This section identifies which of 11 crystals of space group Cmmm reaches a formation energy of −1.5703 eV/atom to within 0.0600 eV/atom. Each candidate is calculated in turn with PBEsol in SIESTA. For each candidate, the mean atomic mass is available in advance, as listed below.

```json
[
  {"candidate": "CoNiPd2", "mean atomic mass (u)": 83},
  {"candidate": "Cu2SnSb", "mean atomic mass (u)": 92},
  {"candidate": "YGa3Ni", "mean atomic mass (u)": 71},
  {"candidate": "ZrTiN", "mean atomic mass (u)": 51},
  {"candidate": "ZrTiSi2", "mean atomic mass (u)": 49},
  {"candidate": "HfV2W3", "mean atomic mass (u)": 139},
  {"candidate": "TaNb2N3", "mean atomic mass (u)": 68},
  {"candidate": "ZrTa3C4", "mean atomic mass (u)": 85},
  {"candidate": "Fe3Co2Ni", "mean atomic mass (u)": 57},
  {"candidate": "VGaSe4", "mean atomic mass (u)": 73},
  {"candidate": "Zn2CdCo6Si3", "mean atomic mass (u)": 57}
]
```

Among crystals of space group Cmmm, a higher mean atomic mass mostly goes with a higher formation energy, according to earlier results. The search uses this trend.

The first candidate is ZrTa3C4, with a calculated formation energy of −0.8104 eV/atom.

This is above the target, so a crystal with a lower mean atomic mass is next: ZrTiN, with 51 u. It gives −1.5513 eV/atom.

It is the crystal that was looked for, and the search ends here.